Calculations with PBEsol in the unnamed plane-wave code were made one candidate at a time to find which of 8 crystals that contain carbon had a Young's modulus of 191 GPa, with a tolerance of 10 GPa. Earlier calculations had already given the formation energy for every candidate. These values are collected below.

\begin{tabular}{lr}
\hline
candidate & formation energy (eV/atom) \\
\hline
Si6Ge3Sn2C (P1) & 0.186 \\
Zr2HfCN2 (P3m1) & -1.633 \\
NbMoSiC (P-6m2) & -0.436 \\
LuB2C2 (P4/mbm) & -0.441 \\
NbCrC2 (P4/mmm) & -0.152 \\
Ge2Pb3C (P3m1) & 0.814 \\
Ti6C5 (C2/m) & -0.935 \\
YMnC (P4/nmm) & -0.317 \\
\hline
\end{tabular}

The selection was guided by earlier results for crystals that contain carbon, in which the Young's modulus was mostly lower where the formation energy was higher.

Starting with NbCrC2, the calculation gave 443 GPa. The result exceeded the target, and a candidate with a higher formation energy was chosen, Ge2Pb3C at 0.814 eV/atom. This gave 52 GPa. A straight line through the two most recent results met the target at a formation energy of about 0.471 eV/atom. Since Si6Ge3Sn2C came nearest with 0.186 eV/atom, it was taken next and gave 122 GPa. The search ended without a match. Taken together with the rule that had guided it, the results indicated that the desired crystal would have its formation energy between -0.152 eV/atom and 0.186 eV/atom, yet none of the candidates still untried fell within that range. The nearest value obtained was that of Si6Ge3Sn2C, at 122 GPa.